**Search of crystals of two elements for a given volume per atom**

Search across 14 crystals of two elements. Target volume per atom: 36.2 Å³ ± 1.0 Å³. Each candidate is run with TPSS in VASP. Known mean atomic mass for each candidate:

| candidate | structure | mean atomic mass (u) |
|---|---|---|
| PbTe | rock salt | 167 |
| MnPt | P4/mmm | 125 |
| PbS | Cmcm | 120 |
| NdTe | rock salt | 136 |
| YSb | rock salt | 105 |
| BaHg | CsCl type | 169 |
| PtTe | zinc blende | 161 |
| AgI | wurtzite | 117 |
| AuSb2 | fluorite | 147 |
| NiO | zinc blende | 37 |
| GaN | wurtzite | 42 |
| BAs | zinc blende | 43 |
| FeO | rock salt | 36 |
| SnTe | CsCl type | 123 |

The choice follows a trend seen before in crystals of two elements. A higher mean atomic mass there mostly means a larger volume per atom.

1. Run 1, PbTe: 35.1 Å³.
2. The result is below target, so BaHg, with a higher mean atomic mass of 169 u, is next. It gives 36.5 Å³.

Match found after two runs: this is the crystal that was sought.